**Finding the strain along [100] under uniaxial stress that gives ZrHfSi2O8 (C222) a target uniaxial stress**

We want to find the strain along [100] under uniaxial stress at which ZrHfSi2O8 (C222) has a uniaxial stress of 1.0 GPa, give or take 0.2 GPa. The runs use PBE in the unnamed plane-wave code. Only the following settings are available for runs: -1, -0.5, +0.5 and +1 %.

At −1 %, the first calculation comes out at −1.8 GPa.

So far the value is too low, and more stretching needs more tensile stress. That points to −0.5 % as the next setting, and it gives −0.9 GPa.

Drawing a straight line through the last two points puts the target near +0.56 %. We run at +0.5 %, the closest setting we can use, and get 0.9 GPa.

That is close enough to 1.0 GPa, and the search ends after three runs.

Here is the full list of runs described above, from first to last.

| strain (%) | uniaxial stress (GPa) |
|---|---|
| −1 | −1.8 |
| −0.5 | −0.9 |
| 0.5 | 0.9 |